This section determines the number of layers at which Ga2TeSe (P3m1) has an effective hole mass of 0.23 mₑ, to within 0.07 mₑ, using revPBE+D3(BJ) calculations in SIESTA 5.4.2. The geometry of each crystal comes from a prior relaxation with PBE+D3(BJ). I could run the calculations only at the following settings: 1, 2, 3 and 4 layers.

I began at 4 layers, which gave 1.53 mₑ. Since the first result, taken at the outermost setting, was too high, only one direction was left to explore. The next run used 2 layers and returned 1.31 mₑ. That step moved toward the target without reaching it. The next run, further on at 1 layer, gave 0.20 mₑ. Since this value lies within the tolerance, no further runs were needed, and the search took three runs in total.